### Choosing the share of Sn replaced by Si that gives HfSn3O8 (Pmmm) a target density

In this exercise we ask at which share of Sn replaced by Si the density of HfSn3O8 (Pmmm) reaches 5.9 g/cm³, within 0.1 g/cm³. We answer it with PBEsol calculations in GPAW 26.7.0. Keep in mind that results can be obtained for 0, 33.3, 66.7 and 100 % only, so those are the settings we can check.

The first run, at 0 %, gives 7.5 g/cm³.

We began at one end of the range and got a value above the target. The search can only continue in one direction now. Trying 33.3 % gives 7.0 g/cm³.

The last step went the right way but not far enough, so we go further to 66.7 %. This gives 6.6 g/cm³.

Still short of the target after a step in the right direction. We try 100 %, further on, and get 5.9 g/cm³.

That is within the tolerance of the target, so no further runs are needed.